# TiS (WC type): setting the maximum zone-centre phonon frequency without LO shift by strain along [0001] under uniaxial stress

At which strain along [0001] under uniaxial stress does the maximum zone-centre phonon frequency without LO shift of TiS (WC type) reach 389.38 cm⁻¹, within 0.90 cm⁻¹? Calculations with PBEsol in SIESTA 5.4.2 answer this. Runs are possible only at -2, -1, 0, +1 and +2 %.

With +1 % as the starting point, the value is 379.57 cm⁻¹. One point cannot show which way raises the value, so a second run is made at -1 %: 388.77 cm⁻¹. This falls within the tolerance, so the search for 389.38 cm⁻¹ ends with two runs.